Volume per atom of VGa (Cmcm) as a function of biaxial strain in the (001) plane

At what biaxial strain in the (001) plane does the volume per atom of VGa (Cmcm) come to 13.623 Å³, within 0.020 Å³? Calculations with LDA in SIESTA 5.4.2 answer this. The computed data cover only the settings -1.5, -0.75, 0, +0.75 and +1.5 %.

The first run, at 0 %, gives 13.438 Å³. With the current value too low, the search moves to +1.5 %, because stretching a crystal usually gives it more volume. This setting gives 13.622 Å³. As this lies within the tolerance, no further runs are needed. The search took two runs.